Target: an in-plane stress of -0.49 GPa for AgAsS2 (R-3), within 0.10 GPa. Setting: biaxial strain in the (0001) plane. Method: PBEsol in VASP. Runs can be done only at -2, -1, +1 and +2 %, and at no other settings.

First up is +1 %, giving 0.57 GPa.

-1 % comes next, because the value is too high and more stretching needs more tensile stress. This run gives -0.52 GPa.

That is within tolerance of the target, so the search stops here after two runs.